In this example we ask which of 16 crystals of space group R3 has a formation energy of −1.378 eV/atom, within 0.100 eV/atom. The formation energy is calculated for one candidate at a time, using PBEsol in Quantum ESPRESSO. Before we begin, we collect the known values of mean atomic mass for all candidates in a table.

| candidate | mean atomic mass (u) |
|---|---|
| Co3RuSi4 | 48.8 |
| Al2FeBiO6 | 41.5 |
| KLi3Nb4O12 | 31.2 |
| Sc2GaInSe6 | 74.8 |
| NaHgAs3O6 | 49.5 |
| ZnCdGeSnO6 | 46.5 |
| Fe3RuC4 | 39.6 |
| ZnCo4Ge3 | 64.9 |
| V2InTlO6 | 51.7 |
| AlGa7Sb2As6 | 75.5 |
| CrAlMo4N6 | 45.6 |
| AlGa7As6N2 | 62.0 |
| GaFeBi2O6 | 64.0 |
| Y3ScO6 | 40.8 |
| Na2VBiO6 | 40.2 |
| LiTi2BiO6 | 40.8 |

Earlier results for crystals of space group R3 show that those with a higher mean atomic mass mostly have a higher formation energy. We use this trend to guide our choice.

1. The first candidate is Sc2GaInSe6, with a calculated formation energy of −1.013 eV/atom.
2. We are above the target, so we look for a lower mean atomic mass. The choice falls on GaFeBi2O6, with 64.0 u, which gives −1.402 eV/atom.

With this result we have found the crystal we were looking for, and no further candidates need to be examined.